### Selection of a crystal by maximum gap near the Fermi level from carbon-doped crystals that contain phosphorus

Which of 12 carbon-doped crystals that contain phosphorus has a maximum gap near the Fermi level of 0.889 eV within 0.030 eV is determined by PBEsol calculations in the unnamed code, one candidate at a time.

From earlier calculations, the candidates have the following distances to the site's neighbours.

| candidate | crystal structure | defect | mean distance to neighbours (Å) |
|---|---|---|---|
| Zn3P2 | P4_2/nmc | C-doped, cell of 40 atoms | 2.1113 |
| Ga3In4AsP6 | Cm | C-doped, cell of 28 atoms | 2.1234 |
| GaAlP2 | Pmc2_1 | C-doped, cell of 32 atoms | 1.9974 |
| NaLiAsPN4 | I-4 | C-doped, cell of 32 atoms | 1.8119 |
| Ga2AsP | Pmn2_1 | C-doped, cell of 32 atoms | 2.0153 |
| Al4AsP3 | Amm2 | C-doped, cell of 48 atoms | 1.9968 |
| Al2Ga2As3P | P-4m2 | C-doped, cell of 32 atoms | 2.0082 |
| Na4HgP2 | R-3m | C-doped, cell of 28 atoms | 2.0558 |
| BaLiP | P-62m | C-doped, cell of 27 atoms | 3.0370 |
| AlGa5P6 | C222 | C-doped, cell of 24 atoms | 2.0194 |
| ZrP2S6 | P4_2/m | C-doped, cell of 36 atoms | 1.8253 |
| Ga5As3P2 | R3m | C-doped, cell of 40 atoms | 2.0508 |

In carbon-doped crystals that contain phosphorus, earlier results link a larger distance to the site's neighbours mostly to a smaller maximum gap near the Fermi level. This trend guides which candidate comes next.

The search begins with C-doped NaLiAsPN4, at 2.732 eV. To lower the result, C-doped BaLiP is chosen for its larger distance to the site's neighbours of 3.0370 Å. It gives 0.894 eV. The result meets the target of 0.889 eV within tolerance, and the search ends with this crystal after two runs.